# Finding a crystal with a target maximum atomic spin moment among crystals that contain gold

Using VASP 6.6.1 at the LAK level, I search 8 crystals that contain gold for a maximum atomic spin moment of 0.874 μB, with a tolerance of 0.100 μB, calculating one candidate at a time. For the crystal structures, I relied on a prior relaxation performed with PBEsol. From earlier calculations, I have the following values of density of states near the Fermi level for the candidates.

<table>
<tr><th>candidate</th><th>structure</th><th>DOS within 0.2 eV of the Fermi level (states/eV per atom)</th></tr>
<tr><td>TiAu2</td><td>I4/mmm</td><td>0.432</td></tr>
<tr><td>TiAu</td><td>WC type</td><td>0.506</td></tr>
<tr><td>Mn3Zn2Au</td><td>P-3m1</td><td>0.369</td></tr>
<tr><td>Mn3Zn4Au</td><td>Cmmm</td><td>0.529</td></tr>
<tr><td>TiAu</td><td>CsCl type</td><td>0.676</td></tr>
<tr><td>TiAu</td><td>Pmma</td><td>0.655</td></tr>
<tr><td>Mn2NiAuSb2</td><td>R3m</td><td>0.172</td></tr>
<tr><td>K2MnAuF6</td><td>Fm-3m</td><td>0.139</td></tr>
</table>

Since earlier results for crystals that contain gold mostly pair a higher density of states near the Fermi level with a smaller maximum atomic spin moment, I use the density of states near the Fermi level to pick which candidate to try.

1. For the first candidate, Mn3Zn2Au, the calculation gives 3.947 μB.
2. Too high. A crystal with a higher density of states near the Fermi level comes next, namely TiAu (CsCl type) at 0.676 states/eV per atom, which gives 0.871 μB.

The calculation for TiAu (CsCl type) gives 0.871 μB and thus meets the target. In total, I needed two runs.